## Finding a wanted maximum zone-centre phonon frequency without LO shift among crystals that contain germanium

Which of 12 crystals that contain germanium has a maximum zone-centre phonon frequency without LO shift of 798.7 cm⁻¹, within 30.0 cm⁻¹? The maximum zone-centre phonon frequency without LO shift is calculated one candidate at a time with CHGNet 0.3.0 in the chgnet package. Known values of the mean atomic mass for all candidates:

```
candidate,structure,mean atomic mass (u)
SiGe,zinc blende,50.4
ZrSiGeO6,P2,32.0
Ca2HfGeO6,P4/mmm,42.7
ZnGeAs2,I-42d,72.0
TaGe,zinc blende,126.8
Si5Ge3,Amm2,44.8
GeTe,R3m,100.1
HfGeO4,I-4m2,52.5
Si3Ge5,P3m1,55.9
V3GeS4O,P-6m2,41.1
Ge2TeS,P4/mmm,76.2
ZrHfGeO6,P3m1,48.7
```

For crystals that contain germanium, a higher mean atomic mass mostly goes with a lower maximum zone-centre phonon frequency without LO shift. The choice of candidate follows this.

We start with Ge2TeS, which gives 65.6 cm⁻¹. The value is below the target, so we pick a lower mean atomic mass. ZrSiGeO6 has 32.0 u and gives 1027.2 cm⁻¹. Linear estimate: a mean atomic mass of about 42.5 u. Nearest candidate left: Ca2HfGeO6, with 42.7 u. Result: 819.4 cm⁻¹. This crystal matches the target. No further candidates are needed.